Goal: find the strain along [001] under uniaxial stress that brings the uniaxial stress of TaAlO4 (Cmc2_1) to 2.778 GPa within 0.300 GPa, using PBE calculations in the unnamed plane-wave code. I can run the calculation at -3, -1.5, +1.5 and +3 % and at no other setting.

A first calculation at -3 % yields -3.457 GPa.

Status: the value is too low. From physics, more stretching needs more tensile stress. I therefore ran -1.5 % next, which returned -1.653 GPa.

A linear estimate from the last two points puts the target near +2.2 %. I ran the closest setting, +1.5 %, and got 1.472 GPa.

A straight line through the last two runs reaches the target at about +2.8 %. The nearest available setting is +3 %, which gives 2.772 GPa.

That is within tolerance, so I stopped there.